# The pressure at which GaN5O14 (I-4) attains a prescribed band gap

Calculations with LDA, carried out in GPAW 26.7.0, are used to find the pressure at which GaN5O14 (I-4) has a band gap of 1.53 eV, to within 0.02 eV. Before these calculations, the structures were relaxed with r2SCAN+D3(BJ). At settings other than 0, 1.5, 3 and 4.5 GPa, no runs could be done.

A first run is made at 0 GPa. It gives 1.26 eV.

The first run was made at one end of the available range of settings, and its value was too low. Only settings on one side therefore remain, and the next run, at 1.5 GPa, gives 1.53 eV. The result therefore agrees with the target of 1.53 eV within the tolerance, and no further run is needed.